Here we have 8 crystals that contain silicon. We want one whose effective electron mass is 0.606 mₑ, give or take 0.010 mₑ. The runs use r2SCAN+D3(BJ) in VASP 6.6.1, one candidate at a time. The structures used here come from an earlier relaxation with PBE. Below is the band gap of each candidate, as found in earlier calculations.

```
candidate  structure  band gap (eV)
Si3GeO8         C2/m            4.3
SiO2             I-4            6.3
SiO2          I4/mmm            6.0
Ga2SiO5         Pnnm            3.8
Ca2SiCO6         R32            4.3
MgSiO3          C2/m            5.2
SiGeSn2O8       P2/m            1.8
SiGe2SnO8         P1            3.5
```

Among crystals that contain silicon, a larger band gap mostly goes with a larger effective electron mass. Earlier results show this. It guides our choice.

We begin with SiGeSn2O8 and obtain 0.240 mₑ.

The value is below the target. Next comes SiO2 (I4/mmm), whose band gap is larger at 6.0 eV. The result is 0.603 mₑ.

This crystal meets the target of 0.606 mₑ. The search ends after two runs.